Using MACE-MPA-0 in MACE 0.3.16, we determine the biaxial strain in the (001) plane at which LaInPt4 (F-43m) attains a strain normal to the plane of 0.671 %, to within 0.100 %. We compute this quantity only at -1, -0.5, +0.5 and +1 %.

We start at -1 % and obtain 1.266 %. The value so far is too high. Since a crystal that is stretched in a plane usually gets thinner across it, the next run uses +0.5 %, which gives -0.623 %. The straight line through the two most recent points crosses the target at roughly -0.53 %. Running at -0.5 %, as close as the settings allow, gives 0.629 %. The result meets the tolerance, and no further runs are needed.